Which of 12 crystals of space group Pnc2 that contain oxygen has a volume per atom of 10.9 Å³, within 0.1 Å³? To answer this, the volume per atom is computed for each candidate in turn, with MACE-MPA-0 in MACE. Known values of the mean atomic mass for all candidates are given in the table.

| candidate | mean atomic mass (u) |
|---|---|
| LuTaO4 | 69.99 |
| GeSnO4 | 42.56 |
| ScTaO4 | 48.32 |
| TiGeO4 | 30.75 |
| Y2TaNbO8 | 48.30 |
| TiVO4 | 27.13 |
| Y4S3O3 | 49.98 |
| HfSnO4 | 60.20 |
| SnSiO4 | 35.13 |
| HfTiO4 | 48.39 |
| TaNbAl2O8 | 37.98 |
| Ti2TaNbO8 | 41.47 |

Earlier results for crystals of space group Pnc2 that contain oxygen show that a higher mean atomic mass mostly goes with a larger volume per atom. This tendency guided the choice of candidates.

Starting with ScTaO4, the calculated value is 12.0 Å³. To lower the result, a candidate with a lower mean atomic mass is selected: GeSnO4 (42.56 u), giving 10.9 Å³. This crystal is therefore the one sought.